The aim is to locate the strain along [001] under uniaxial stress for which Al2InBN4 (P-42m) has a phonon-limited hole mobility at 300 K of 172.0 cm²/(V s), accurate to 3.0 cm²/(V s), and Quantum ESPRESSO 7.5 calculations at the PBEsol level serve this purpose. For the mobility, the bands were fitted to HSE06 in VASP, and the electron–phonon couplings come from a GGA in Quantum ESPRESSO. Only the settings -2, -1, 0, +1 and +2 % are accessible to the calculations, which restricts the comparison to these points.

A calculation at -2 % provides the starting value of 208.5 cm²/(V s).

A value that is too high at the very end of the range leaves only the settings on one side to be tried, and the search accordingly moved to 0 %, where the result was 195.0 cm²/(V s).

The previous step fell short, though in the correct direction, and a run at +2 % beyond it gives 162.3 cm²/(V s).

Linear estimation from the two most recent results places the target near +1.4 %. The closest setting on offer is +1 %, where the result is 177.2 cm²/(V s).

No available setting satisfies the target of 172.0 cm²/(V s). The results for the adjacent settings +1 % and +2 % lie on either side of it without coming within the tolerance, and the nearer of them, +1 %, gives 177.2 cm²/(V s). Interpolating linearly between the two suggests that the target would be reached at about +1.3 %.